**CuAg5Sn2 (P2_1/m): strain along [001] under uniaxial stress required for a target volume per atom**

The volume per atom of CuAg5Sn2 (P2_1/m) is to be brought to 17.562 Å³ (tolerance 0.010 Å³) by varying the strain along [001] under uniaxial stress. Each run uses PBEsol in VASP. Available settings for the runs: -1.2, 0, +1.2 and +2.4 %. No other values can be run.

The first calculation, at 0 %, yields 17.477 Å³. Current value: too low. Since stretching a crystal usually gives it more volume, the next setting is +2.4 %. Result: 17.594 Å³. From a linear estimate through the last two points, the target lies at about +1.7 %. The nearest setting available is +1.2 %, which gives 17.540 Å³. The target 17.562 Å³ falls between the results of the neighbouring settings +1.2 % and +2.4 %. Neither is within tolerance. Best available: +1.2 %, 17.540 Å³. By linear interpolation the target would be reached near +1.7 %.

Below is a list of each run from first to last.

| strain (%) | volume per atom (Å³) |
|---|---|
| 0 | 17.477 |
| 2.4 | 17.594 |
| 1.2 | 17.540 |